For Si4Sn3C (Pm), we search for the pressure that gives a lattice parameter b of 3.850 Å within 0.002 Å, calculating each setting with r2SCAN+rVV10 in VASP. Keep in mind that calculations are available only at 0, 0.5, 1 and 2 GPa, so the answer has to be one of these settings.

The calculation at 0 GPa comes out at 3.859 Å.

So far the result is too high. Recall that pressure usually shortens the lattice parameters. Following that, we try 0.5 GPa next and obtain 3.851 Å.

This meets the target of 3.850 Å within the tolerance, so no further runs are needed.